# Adjusting the biaxial strain in the (0001) plane to give Si5Ge3 (P3m1) a chosen volume per atom

The question here is at which biaxial strain in the (0001) plane the volume per atom of Si5Ge3 (P3m1) reaches 20.416 Å³, within 0.050 Å³. Calculations with PBE+rVV10L in VASP 6.6.1 answer it. Since the calculations can only be done at -3, -2, -1 and 0 %, the question really comes down to which of these settings gets closest.

At -2 %, the starting point, the result is 20.778 Å³.

The current result is too high, and stretching a crystal usually gives it more volume. Putting those two together, the next setting to try was -3 %. It gave 20.436 Å³. This is close enough to the target of 20.416 Å³, and the search ends after two runs.